This search asks at which biaxial strain in the (001) plane the volume per atom of GaN (zinc blende) reaches 11.58 Å³, within 0.02 Å³. PET-MAD-S 1.6 calculations in UPET 0.3.1 answer it. The data set contains runs at 0, +1, +2 and +3 % only.

We start at 0 % and obtain 11.37 Å³. The current value is too low, and stretching a crystal usually gives it more volume. The search therefore continues with +1 %, where it finds 11.48 Å³. A linear estimate from the last two runs puts the target near +1.9 %. We run at +2 %, the closest setting available, and obtain 11.58 Å³. With this result inside the tolerance, the search is complete.